Which of 13 crystals of four elements has a minimum direct gap of 1.65 eV, within 0.10 eV? This is found by calculations with LDA in Quantum ESPRESSO, one candidate at a time. Before these calculations, the structures had been relaxed with PBEsol.

The candidates are listed below, with their known mean atomic mass.

```json
[
  {"candidate": "AlGa2In2P5", "structure": "R3m", "mean atomic mass (u)": 55.09},
  {"candidate": "Zr2SiGeO8", "structure": "I-4", "mean atomic mass (u)": 34.26},
  {"candidate": "Si4GePbN8", "structure": "Pm", "mean atomic mass (u)": 36.02},
  {"candidate": "CsAg2PS4", "structure": "I-42m", "mean atomic mass (u)": 63.48},
  {"candidate": "Y2ScAlO6", "structure": "R3", "mean atomic mass (u)": 34.57},
  {"candidate": "Sc2GaInO6", "structure": "R3", "mean atomic mass (u)": 37.04},
  {"candidate": "CsRbICl", "structure": "P4mm", "mean atomic mass (u)": 95.18},
  {"candidate": "Pb3TeSeS", "structure": "I4mm", "mean atomic mass (u)": 143.37},
  {"candidate": "CaTi2PbO6", "structure": "Imm2", "mean atomic mass (u)": 43.90},
  {"candidate": "CaTiSiO5", "structure": "C2/c", "mean atomic mass (u)": 24.50},
  {"candidate": "RbLiTa2O6", "structure": "Fm-3m", "mean atomic mass (u)": 55.03},
  {"candidate": "CsKH2F4", "structure": "I422", "mean atomic mass (u)": 31.25},
  {"candidate": "Cs2TiAg2Te4", "structure": "P4_2/mcm", "mean atomic mass (u)": 115.54}
]
```

Among crystals of four elements, a higher mean atomic mass has mostly been found together with a smaller minimum direct gap. The choice of candidates is guided by this.

For AlGa2In2P5, taken first, a minimum direct gap of 0.75 eV is found. The result is too low. A lower mean atomic mass is therefore sought. Si4GePbN8 is chosen (36.02 u), and it gives 1.61 eV. The crystal sought has therefore been found.